Among 9 crystals that contain iodine, the search is for a crystal with a band gap of 1.1 eV, within 0.2 eV, and the candidates are taken one by one and calculated with PBEsol using VASP.

The table below gives the volume per atom of the candidates, taken from earlier calculations.

```
candidate         volume per atom (Å³)
MgI (wurtzite)                    33.9
MgI (P4/nmm)                      33.4
AgI (wurtzite)                    33.5
NaHI (P4/nmm)                     20.9
Cs2IBr (R-3m)                     51.0
ZrPbI6 (Fm-3m)                    53.6
KI (zinc blende)                  60.8
BAsI6 (Cm)                        51.3
NaI (rock salt)                   32.8
```

Earlier results for crystals that contain iodine show that those with a larger volume per atom mostly have a larger band gap, and this trend guides the choice of candidates.

The first crystal calculated is MgI (wurtzite), which gives 0.0 eV.

The result is too low, so a candidate with a larger volume per atom is needed, and BAsI6, at 51.3 Å³, gives 1.0 eV.

It follows that this is the crystal being looked for, found after two runs.